At which biaxial strain in the (100) plane does the band gap of ZrGePb2N4 (Cm) reach 1.70 eV, within 0.01 eV? PBEsol calculations in VASP 6.6.1 answer this. The answer is limited to the computed settings, which are -3, -2, -1 and 0 %.

The first run, at 0 %, gives 1.73 eV. Because the first run, at the end of the range, gave too high a value, all remaining candidates lie on one side. The next is -2 %, with a result of 1.58 eV. Runs at -2 % and 0 % bracket the target. A run at -1 % gives 1.66 eV. Neither -1 % nor 0 %, two neighbouring settings, gives a result within the tolerance, although the target of 1.70 eV lies between them. Setting 0 % is closer, with 1.73 eV. The target would be reached at about -0.4 % on a straight line between the two.